## Search for the pressure at which GaAlP2 (P3m1) reaches a set volume per atom

At which pressure does the volume per atom of GaAlP2 (P3m1) come to 18.16 Å³, within 0.20 Å³? I settle this with LDA calculations in SIESTA. The set of settings I can compute is fixed to 0, 5, 10 and 20 GPa, and no other setting can be checked.

I start at 0 GPa. The result is 20.08 Å³.
So far the value is too high. It is known that pressure lowers the volume per atom. I therefore choose 10 GPa as the next setting and obtain 18.27 Å³.
This is close enough to 18.16 Å³, so no further run is needed.